Control of the density of Ge3N4 (P31c) by the biaxial strain in the (0001) plane

For Ge3N4 (P31c), we search for the biaxial strain in the (0001) plane that gives a density of 5.271 g/cm³, within 0.020 g/cm³, using LDA as implemented in GPAW. We compute this quantity only at 0, +1.5, +3 and +4.5 %.

A first calculation at +4.5 % gives 4.960 g/cm³. Because stretching a crystal usually lowers its density and the present value is too low, we choose +3 % as the next setting. It gives 5.061 g/cm³. The straight line through the two most recent points crosses the target at roughly −0.1 %. Running at 0 %, as close as the settings allow, gives 5.267 g/cm³. The result meets the tolerance, and no further runs are needed.

The runs appear below in the sequence in which we performed them.

```
strain (%)  density (g/cm³)
4.5                   4.960
3                     5.061
0                     5.267
```